Finding the strain along [001] under uniaxial stress that gave CrSBr (Pmmn) a set density

Goal: a density of 4.143 g/cm³ (within 0.005 g/cm³) for CrSBr (Pmmn), to be reached by adjusting the strain along [001] under uniaxial stress. All runs used rev-vdW-DF2 in VASP. Only the settings -1.6, -0.8, 0, +0.8 and +1.6 % were available for runs.

The first run, at 0 %, gave 4.116 g/cm³. Since the value was too low and stretching a crystal usually lowers its density, the setting was moved to -0.8 %. That run gave 4.143 g/cm³. The search ended here, since the result was inside the tolerance. Total: two runs.